The question here is what biaxial strain in the (0001) plane brings the band gap of SnC (P6_3mc) to 0.68 eV, within 0.02 eV. Runs with r2SCAN in VASP 6.6.1 are used to find it. Within this data set, results can only be looked up at 0, +1, +2 and +3 %.

The first run, at +2 %, gives 0.83 eV. The value is above the target, and a single run does not show the direction to take. A second run at +3 % gives 0.68 eV. With 0.68 eV at +3 %, the target of 0.68 eV is reached after two runs.